The target was a maximum gap near the Fermi level of 0.49 eV, within 0.03 eV, among 9 point defects in crystals that contain selenium. Calculations used PBEsol+D3 in SIESTA 5.4.2, one candidate at a time.

The table below records the distance to the site's neighbours of each candidate, taken from earlier calculations.

| candidate | crystal structure | defect | mean distance to neighbours (Å) |
|---|---|---|---|
| Zn2Hg2SeS3 | P3m1 | Sb-doped, cell of 32 atoms | 2.56 |
| GaIn3Se4 | – | 16.7% Sn, sheet | 2.75 |
| MgCdSe2 | P6_3mc | 25% Br | 2.82 |
| Bi2SeO2 | I4/mmm | 25% Ga | 1.93 |
| MgCdSeS | R3m | 14.3% Br | 2.78 |
| Mg3Se2S | P-3m1 | 8.33% Al | 2.66 |
| Zn3Cd5Se4S4 | Cm | 10% Ga | 2.40 |
| ZnCd3Se2S2 | R3m | 12.5% Cl | 2.67 |
| Cd2TeSe | R3m | Zn-doped, cell of 28 atoms | 2.57 |

The choice of candidates followed a trend seen in earlier results for point defects in crystals that contain selenium: where the distance to the site's neighbours was larger, the maximum gap near the Fermi level was mostly larger as well.

First, Mg3Se2S with 8.33% Al was calculated. Its maximum gap near the Fermi level came out as 0.86 eV. Since the value exceeded the target, Sb-doped Zn2Hg2SeS3 was chosen for its smaller distance to the site's neighbours of 2.56 Å. Its result was 0.24 eV. A straight line through the two latest results set the target near a distance to the site's neighbours of 2.60 Å, so Zn-doped Cd2TeSe, at 2.57 Å, was calculated next. It gave 0.37 eV. Across three runs, the closest result was 0.37 eV, obtained for Zn-doped Cd2TeSe. The search rule and these results indicated that the wanted crystal should have a distance to the site's neighbours between 2.57 Å and 2.66 Å. None of the untried candidates fell between these values, so the search ended without a match.